We want to find the strain along [001] under uniaxial stress that brings the transverse strain of CuSbS2 (Pnma) to 0.327 %, with a tolerance of 0.030 %, using PBEsol calculations in VASP 6.6.1. In this exercise the calculations can be carried out only at the settings -1, -0.5, +0.5 and +1 %, so the answer must be chosen from among these values.

A first calculation at +0.5 % yields -0.152 %.

At this stage the value is too low. It is known that a crystal that is stretched in one direction usually shrinks across it, and so the setting -1 % should bring the value closer to the target. The run gives 0.317 %. This is within the tolerance of the target, so the search ends here.